The task is to find, among 15 crystals of space group P-4m2, one with a maximum zone-centre phonon frequency without LO shift of 273.12 cm⁻¹ to within 20.00 cm⁻¹. I run MACE-MPA-0 in MACE 0.3.16 for one candidate after another. From earlier calculations I already have the mean nearest-neighbour distance for every candidate:

```
candidate,mean nearest-neighbour distance (Å)
Al2Co2CuPt,2.4659
Nb2Co8CuMo,2.4706
Pb2TeSe,3.0224
Zn2SeS,2.4044
RbTiCuN2,2.2149
HfSi3C4,1.9417
TiSi3C4,1.9210
TiTa3Co8,2.5042
ScZnAuC2,2.2584
AlGaBi2,2.7730
Ga3AuAs2Se2,2.5057
GaIn3Pt2,2.7458
CsTiCuN2,2.2521
KTiCuN2,2.1858
ZrHf2NbO8,2.0594
```

The choice follows what earlier results show for crystals of space group P-4m2, namely that the maximum zone-centre phonon frequency without LO shift tends to fall as the mean nearest-neighbour distance rises. My first run is for ZrHf2NbO8, and the result is 656.19 cm⁻¹. Too high, so I move to a larger mean nearest-neighbour distance and pick GaIn3Pt2 (2.7458 Å). The result is 165.39 cm⁻¹. A straight line through the last two results puts the target at a mean nearest-neighbour distance of about 2.5951 Å. Of the candidates left, Ga3AuAs2Se2 comes nearest, with 2.5057 Å, and it gives 244.72 cm⁻¹. A linear estimate from the last two results gives a mean nearest-neighbour distance of roughly 2.4197 Å. The closest remaining candidate is Zn2SeS (2.4044 Å), which yields 263.54 cm⁻¹. The result lies within the tolerance, so this crystal is the one sought.